A band gap of 1.030 eV, with a tolerance of 0.070 eV, is to be found among 13 crystals that contain indium. Each candidate is calculated separately with PW91 in GPAW 26.7.0. Prior to these calculations, the geometries were relaxed using another method, LDA. For each candidate, the mean atomic mass is already available:

```
candidate   structure  mean atomic mass (u)
Li2In2Se3S         C2                 64.06
Ga3InAs4        P-4m2                 77.96
ZnIn2SiO6        I4/m                 41.91
AlGa4InN6          Cm                 42.06
GaIn2P3          Imm2                 65.38
AlGa6InAs8      I-42m                 72.47
LaInO3           P3m1                 60.35
InAlN2           P3m1                 42.45
GaIn2AsP2       P-3m1                 72.71
InCu3           P-3m1                 76.36
Al5In2           C2/m                 52.08
Al3In3Sb5P       P3m1                 88.77
In2Au2Se3S         C2                111.57
```

Previous results on crystals that contain indium were used as a guide. For these, a higher mean atomic mass has mostly been accompanied by a smaller band gap.

The first candidate is AlGa4InN6, for which a band gap of 1.782 eV is obtained. The value is too high. A candidate with a higher mean atomic mass, Li2In2Se3S at 64.06 u, was calculated next and yields 1.857 eV. With Li2In2Se3S, the value moved away from the target, which the rule of thumb did not predict. Mean atomic mass therefore does not account for everything, and more candidates are tried. To bring the result down, Ga3InAs4 was tried, having a higher mean atomic mass of 77.96 u. It gives 0.324 eV. A straight line through the last two results puts the target at a mean atomic mass of about 71.56 u. Of the remaining candidates, AlGa6InAs8 comes nearest (72.47 u), and it gives 0.701 eV. Taking the last two results as a straight line, the target corresponds to a mean atomic mass of roughly 67.68 u. GaIn2P3 (65.38 u) is the nearest remaining candidate, and 1.072 eV is obtained for it. This crystal meets the tolerance and is the one that was looked for.